To find the pressure for which the band gap of Sr2TiO4 (I4/mmm) equals 2.07 eV within 0.01 eV, we run a series of PBEsol calculations in VASP. Runs can be carried out at 0, 5, 10 and 15 GPa but not in between or beyond these settings.

The search begins at 0 GPa, with a result of 1.97 eV. Next came 10 GPa, which gave 2.07 eV. It was chosen because the first run, made at the outermost setting, had produced a value that was too low, leaving only the settings on one side. That is within the tolerance, so the search stops here.